**Search for a chosen surface energy among films with (11-20) faces**

The search looks among 10 films with (11-20) faces for one with a surface energy of 0.910 J/m², within 0.060 J/m². Each candidate is calculated in turn with PBE in SIESTA. The mean nearest-neighbour distance of every candidate is known from earlier calculations. It is listed in the following table.

```json
[
  {"candidate": "FeNi(11-20)", "crystal structure": "WC type", "film": "3.7 Å", "mean nearest-neighbour distance (Å)": 2.411},
  {"candidate": "ScInCdO4(11-20)", "crystal structure": "R3m", "film": "7.0 Å", "mean nearest-neighbour distance (Å)": 2.095},
  {"candidate": "CdCu2Sn(11-20)", "crystal structure": "P-6m2", "film": "8.4 Å", "mean nearest-neighbour distance (Å)": 2.577},
  {"candidate": "Pb2SeS(11-20)", "crystal structure": "R-3m", "film": "4.3 Å", "mean nearest-neighbour distance (Å)": 2.795},
  {"candidate": "ZnSiP2(11-20)", "crystal structure": "R3m", "film": "7.6 Å", "mean nearest-neighbour distance (Å)": 2.255},
  {"candidate": "Ga2SbP(11-20)", "crystal structure": "P3m1", "film": "6.2 Å", "mean nearest-neighbour distance (Å)": 2.462},
  {"candidate": "MoN(11-20)", "crystal structure": "WC type", "film": "8.6 Å", "mean nearest-neighbour distance (Å)": 2.129},
  {"candidate": "AlAg(11-20)", "crystal structure": "WC type", "film": "10.4 Å", "mean nearest-neighbour distance (Å)": 2.747},
  {"candidate": "LiTaO3(11-20)", "crystal structure": "R3c", "film": "7.7 Å", "mean nearest-neighbour distance (Å)": 1.915},
  {"candidate": "SnGeSiC(11-20)", "crystal structure": "R3m", "film": "7.5 Å", "mean nearest-neighbour distance (Å)": 2.085}
]
```

Earlier results for films with (11-20) faces suggest a rule. A larger mean nearest-neighbour distance mostly comes with a lower surface energy. Candidates were chosen with this in mind.

The search begins with MoN(11-20), which gives 1.971 J/m².

This exceeds the target. CdCu2Sn(11-20) is chosen next, since its mean nearest-neighbour distance of 2.577 Å is larger. The result is 0.877 J/m².

This crystal is therefore the one sought.